# The ionisation energy of sheets that contain zirconium and the closest match to a target

Among 9 sheets that contain zirconium, which one reaches an ionisation energy of 6.3 eV within 0.1 eV? PBEsol calculations in GPAW test one candidate at a time.

The table gives the band gap of the candidates, known from earlier calculations.

```json
[
  {"candidate": "Zr2HfS6", "band gap (eV)": 1.0},
  {"candidate": "ZrHf2PtS8", "band gap (eV)": 0.8},
  {"candidate": "Zr4TeSeS6", "band gap (eV)": 0.3},
  {"candidate": "Zr4TeSe3S4", "band gap (eV)": 0.3},
  {"candidate": "ZrTi2S6", "band gap (eV)": 0.2},
  {"candidate": "ZrSnN2Cl2", "band gap (eV)": 1.3},
  {"candidate": "Zr2Hf2Se5S3", "band gap (eV)": 0.5},
  {"candidate": "Zr3TeSeS4", "band gap (eV)": 0.5},
  {"candidate": "ZrHf2Se2S4", "band gap (eV)": 0.7}
]
```

For sheets that contain zirconium, earlier results link a larger band gap to a higher ionisation energy in most cases. The choice of the next candidate follows this trend. The calculation for Zr4TeSeS6 comes first and yields 5.5 eV. The result is too low. A crystal with a larger band gap follows, Zr2HfS6 at 1.0 eV, and gives 6.3 eV. This crystal meets the target of 6.3 eV within the tolerance and is the one that was looked for.